## Search for the biaxial strain in the (001) plane that gives CdCu2GeSe4 (I-42m) a target strain normal to the plane

At which biaxial strain in the (001) plane does CdCu2GeSe4 (I-42m) have a strain normal to the plane of -1.42 %? A deviation of up to 0.30 % is accepted. The search uses PET-OMat-S calculations run in UPET. Only the settings -2, -1, +1 and +2 % are available for runs.

The search starts at -2 %. The result is 2.58 %.
Status: the value is too high. Known relation: a crystal that is stretched in a plane usually gets thinner across it. Next setting: -1 %. Result: 1.36 %.
The last two results define a straight line. It meets the target near +1.3 %. The next run is at +1 %, the nearest available setting, and gives -1.38 %.
This matches the target of -1.42 % closely enough. The search ends.